At which pressure does the lattice parameter a of Nb2C (CdI2 type) reach 3.085 Å, within 0.002 Å? We answer this with calculations using r2SCAN in the unnamed code. The runs are limited to 0, 3, 6 and 12 GPa.

At 3 GPa, the first run gives 3.120 Å.
Our value is too high. It is known that pressure usually shortens the lattice parameters. This points to 12 GPa as the next setting. With 12 GPa, the value is 3.085 Å.
The value lies within the tolerance. We stop after two runs.